### Finding the strain along [111] under uniaxial stress that gives GaCo (CsCl type) the right uniaxial stress

Calculations with r2SCAN in GPAW 26.7.0 are used to track down the strain along [111] under uniaxial stress at which the uniaxial stress of GaCo (CsCl type) comes to -5.34 GPa, allowing a margin of 0.50 GPa. Because runs can only be performed at -1.6, -0.8, +0.8 and +1.6 %, the question comes down to choosing among these settings.

Starting at +1.6 %, the calculation returns 4.44 GPa. So far the result is too high. Physics offers a guide here: more stretching needs more tensile stress. Following that hint, the next run uses +0.8 % and yields 2.33 GPa. A straight line through the last two runs reaches the target at about -2.11 %. The nearest available setting is -1.6 %, which gives -5.40 GPa. That falls inside the tolerance, which brings the search to a close.